The objective is a uniaxial stress of 3.211 GPa for Ge2N2O (Cmc2_1), to within 0.300 GPa, by adjusting the strain along [010] under uniaxial stress. Each run is an r2SCAN calculation in the unnamed code. Only the following settings can be evaluated: -2, -1, +1 and +2 %.

The search begins at +1 %, which gives 1.500 GPa.

With the result too low, the next setting is chosen on the side indicated by physics: more stretching needs more tensile stress. The run at +2 % returns 3.234 GPa.

The result agrees with the target of 3.211 GPa within the tolerance, so no further runs are needed.

By interpolation between the runs, a value of exactly 3.211 GPa corresponds to about +1.99 %.